Searching among crystals of space group P-4m2 for a given degree of spin polarisation near the Fermi level

One at a time, 10 crystals of space group P-4m2 are calculated with r2SCAN+rVV10 in VASP 6.6.1 until one has a degree of spin polarisation near the Fermi level of 100 %, within 3 %. Before these calculations, all structures had been relaxed with PBEsol. For all candidates the mean atomic mass is known beforehand:

| candidate | mean atomic mass (u) |
|---|---|
| TiNbO4 | 34 |
| La2CoCuSb4 | 111 |
| MnAl2FeSn2 | 67 |
| Li2CrSe2 | 45 |
| MnFeNi3Pd3 | 76 |
| FeCo2Ni4Pd | 64 |
| MnFeCo2Ni4 | 58 |
| MnFeCo3Ni3 | 58 |
| Ca2FeMoSi2 | 48 |
| MnFeNi3Pt3 | 109 |

The choice is guided by earlier results for crystals of space group P-4m2: where the mean atomic mass is higher, values of degree of spin polarisation near the Fermi level are mostly lower.

First comes La2CoCuSb4, which gives 21 %. The value is too low, so TiNbO4 is tried next for its lower mean atomic mass of 34 u. It gives 98 %. This crystal is the one looked for, found after two runs.